Setting the volume per atom of Ba2NbRuO6 (P4/mmm) through the choice of biaxial strain in the (110) plane

The task is to find the biaxial strain in the (110) plane that puts the volume per atom of Ba2NbRuO6 (P4/mmm) at 13.73 Å³, with a tolerance of 0.02 Å³. We calculate with PBE, using VASP 6.6.1. The available settings are 0, +0.8, +1.6 and +2.4 %. There are no runs at any other setting.

The first run is at 0 % and gives 13.60 Å³. The value so far is too low. Since stretching a crystal usually gives it more volume, the next setting to try is +0.8 %, on the side that this points to. It gives 13.74 Å³. That is close enough to 13.73 Å³, within the tolerance, so the search ends after two runs. For exactly 13.73 Å³, interpolation between runs gives about +0.743 %.